The goal is a transverse strain of 0.78 % for PtSn (NiAs type), give or take 0.08 %. The question is what strain along [1-100] under uniaxial stress gets there. We use PBEsol calculations in VASP to find out. Runs were possible at a fixed set of settings only. These were -2, -1, +1 and +2 %.

At +2 %, the calculation gives -0.79 %. It is known that a crystal that is stretched in one direction usually shrinks across it. With the value too low, the search turns to +1 %. The result there is -0.40 %. A straight line through the last two runs hits the target at about -2.0 %. The nearest available setting is -2 %. It gives 0.78 %. This is close enough to the target of 0.78 %. The search stops after three runs.